For MgZn2CdTe4 (Cm), which biaxial strain in the (001) plane gives a density of 5.19 g/cm³ within 0.01 g/cm³? Calculations with PBE+D3(BJ) in SIESTA decide. Given: calculations can be carried out at 0, +0.75, +1.5 and +2.25 % and at no intermediate or further setting.

Starting at 0 %: 5.25 g/cm³. It is known that stretching a crystal usually lowers its density. With the value too high, the search moves to +0.75 %, which gives 5.22 g/cm³. By a straight line through the last two points, the target lies at about +1.50 %. Next run at +1.5 %, the nearest possible setting, gives 5.19 g/cm³. That meets the target of 5.19 g/cm³ within the tolerance, so no further run is needed.